The aim here is to find the pressure at which CoAgO2 (P4/mmm) has a Fermi velocity of 2.35 ×10⁵ m/s, to within 0.01 ×10⁵ m/s. The runs were done with PBE in VASP. Bear in mind that we can only look at 0, 4, 8 and 16 GPa, since those are the settings for which runs can be done here.

At 0 GPa, the starting point, the result is 2.52 ×10⁵ m/s. The first run sat at one end of the available settings and its value came out too high. That leaves only the settings on one side, so the next run uses 4 GPa, which gives 2.41 ×10⁵ m/s. A straight line through the last two runs reaches the target at about 6.2 GPa. The nearest available setting is 8 GPa, which gives 2.35 ×10⁵ m/s. This is within the tolerance of the target, so the search stops here after three runs.